Among 14 films that contain cadmium, I search for an electron affinity of 4.7 eV within 0.1 eV, using PBEsol in SIESTA for one candidate after another.

I list below the mean nearest-neighbour distance of each candidate, as known from earlier calculations.

```
candidate        crystal structure    film  mean nearest-neighbour distance (Å)
MgCdSe2(11-20)                P3m1   6.5 Å                                2.573
MgCdS2(11-20)                 P3m1   6.2 Å                                2.437
CdPdO2(110)                   Pmna   5.3 Å                                2.016
CdHgTeS(11-20)                P3m1   4.4 Å                                2.552
CdSnTeSe(11-20)                R3m   6.4 Å                                2.753
CdSb(010)                     Pbca   8.4 Å                                2.800
Cd2TeSe(100)                P4/nmm   8.3 Å                                2.653
MgCdTe2(11-20)                 R3m   9.3 Å                                2.778
ZnCdO2(11-20)                  R3m   6.7 Å                                1.966
CdHgS2(11-20)                 P3m1   8.3 Å                                2.488
CdS(110)               zinc blende  12.5 Å                                2.497
CdF2(110)                 fluorite   9.7 Å                                2.298
MgCd2O3(10-10)               P-3m1   5.6 Å                                2.068
ZnCdPF(11-20)                P-6m2   8.1 Å                                2.325
```

In earlier results for films that contain cadmium, the electron affinity mostly falls as the mean nearest-neighbour distance rises, so a larger mean nearest-neighbour distance points to a smaller electron affinity. I picked candidates on that basis.

1. For MgCdSe2(11-20), the first candidate, I get 3.7 eV.
2. The result is too low. I move to a smaller mean nearest-neighbour distance and try CdPdO2(110) (2.016 Å), which gives 4.4 eV.
3. That is too low, so I take a crystal with a smaller mean nearest-neighbour distance next: ZnCdO2(11-20), with 1.966 Å. It gives 4.7 eV.

With this result, the search is complete. This is the crystal I was after.